Using HSE06 in Quantum ESPRESSO, I calculate the band gap of one candidate at a time, looking among 14 crystals that contain nitrogen for a value of 4.911 eV within 0.200 eV. Structures had been relaxed with PBEsol prior to these runs. Known values of the mean atomic mass for the candidates:

| candidate | structure | mean atomic mass (u) |
|---|---|---|
| Zr2SN2 | P6_3/mmc | 48.50 |
| LuN | rock salt | 94.49 |
| AlBN2 | Pmc2_1 | 16.45 |
| SrTiN2 | P4/nmm | 40.88 |
| BaSrHN | Cm | 59.99 |
| AgCNO | R3m | 37.47 |
| BN | wurtzite | 12.41 |
| YN | rock salt | 51.46 |
| KCNO | R3m | 20.28 |
| Hf2SN2 | P-3m1 | 83.41 |
| Hf2SN2 | P6_3/mmc | 83.41 |
| ScAlN2 | P3m1 | 24.99 |
| Sc2AlB3N6 | P31m | 19.45 |
| SrCN2 | R-3m | 31.91 |

I rely on a trend from earlier results for crystals that contain nitrogen: those whose mean atomic mass is higher mostly have a band gap that is smaller.

My first run is for Hf2SN2 (P-3m1). The band gap is 1.462 eV.

Since the value falls short, I move to a lower mean atomic mass and choose SrCN2 (31.91 u). The result is 4.370 eV.

A linear estimate places the target at about 22.33 u in mean atomic mass. Among the remaining crystals, KCNO (20.28 u) is nearest. Its result is 5.776 eV.

A straight line through the last two results puts the target at a mean atomic mass of about 27.44 u. Of those left, ScAlN2 comes nearest (24.99 u), and it gives 4.524 eV.

The search closes without a hit. Aiming at 4.911 eV, I expected the wanted mean atomic mass to fall between 20.28 u and 24.99 u, following the results so far and the search rule. No candidate left untried falls in that range. My closest result was 4.524 eV, for ScAlN2.